The task is to determine the biaxial strain in the (0001) plane that brings the density of TiSnSe4 (P3m1) to 5.59 g/cm³ within 0.01 g/cm³. All runs use PBE+D3(BJ) in VASP 6.6.1. Calculations can be carried out for -1, 0, +1 and +2 % only, and at no other setting.

A first calculation at 0 % returns 5.67 g/cm³. Value so far: too high. Known behaviour: stretching a crystal usually lowers its density. Next setting: +2 %, result 5.59 g/cm³. This is within tolerance of the target, and the search ends.